## Finding the biaxial strain in the (001) plane that gives Bi3SbTe6 (R3m) a target volume per atom

The task is to find the biaxial strain in the (001) plane at which the volume per atom of Bi3SbTe6 (R3m) reaches 32.924 Å³, within 0.030 Å³. Each run is a PBE+D3(BJ) calculation in VASP 6.6.1. Calculations can be performed at -1, -0.5, 0, +0.5 and +1 % only.

A first calculation at 0 % gives 33.076 Å³. -0.5 % is chosen next because the value is too high and stretching a crystal usually gives it more volume. The calculation returns 32.917 Å³.

That lies within the tolerance, which ends the search. Between the runs, interpolation gives about -0.478 % for exactly 32.924 Å³.